For CuAg4AuSn4 (Pm), we vary the pressure and calculate the volume per atom with PET-OMat-S in UPET until it meets 21.664 Å³, within 0.060 Å³. The available runs cover 0, 1, 2 and 4 GPa and no other settings.

We start at 0 GPa and obtain 21.983 Å³.

The current result is too high, and pressure lowers the volume per atom. The next run therefore uses 1 GPa and yields 21.654 Å³. This lies within the tolerance of the target, so the search ends here.